**Selection of a crystal with a specified maximum zone-centre phonon frequency without LO shift from crystals that contain calcium**

It was to be determined which of 13 crystals that contain calcium has a maximum zone-centre phonon frequency without LO shift of 386.5 cm⁻¹ within 30.0 cm⁻¹. Candidates were calculated one after the other using GPAW at the PBEsol level. For each candidate, the volume per atom was determined in earlier calculations. These values are listed in the following table.

| candidate | structure | volume per atom (Å³) |
|---|---|---|
| Ca3CS | Pm-3m | 22.81 |
| Ca3BiN | Pm-3m | 22.85 |
| CaLiIn2 | F-43m | 23.05 |
| CaMg2As2 | P-3m1 | 22.98 |
| CaMnF6 | Fm-3m | 16.58 |
| Ca3BiP | Pm-3m | 30.83 |
| CaMgAsI | Pmm2 | 35.78 |
| CaCN2 | R-3m | 14.31 |
| Ca2ZrHfO6 | Fm-3m | 13.65 |
| CaF2 | fluorite | 13.31 |
| CaPbSe2 | R-3m | 27.09 |
| CaCoF4 | Cmmm | 13.49 |
| CaMg2Sb2 | P-3m1 | 27.70 |

Among crystals that contain calcium, a larger volume per atom has mostly been found together with a lower maximum zone-centre phonon frequency without LO shift in earlier results. The choice of the next candidate is guided by this.

A first calculation for CaMg2Sb2 gave 245.1 cm⁻¹.

The value falls short of the target. Accordingly, CaPbSe2, whose volume per atom is smaller at 27.09 Å³, was calculated next and yielded 196.2 cm⁻¹.

The result for CaPbSe2 moved away from the target, contrary to the rule of thumb. The volume per atom is therefore not the only factor, and the search was continued. A result below the target was obtained, so CaMg2As2 was selected, having a smaller volume per atom of 22.98 Å³. The calculation gave 277.8 cm⁻¹.

A linear estimate from the last two results indicated a volume per atom of about 17.51 Å³. The nearest remaining candidate, CaMnF6 (16.58 Å³), yielded 641.7 cm⁻¹.

A linear estimate from the last two results placed the target at a volume per atom of about 21.07 Å³. The nearest candidate left was Ca3CS (22.81 Å³), which gave 406.0 cm⁻¹.

This crystal is therefore the one that was sought, and the search is ended.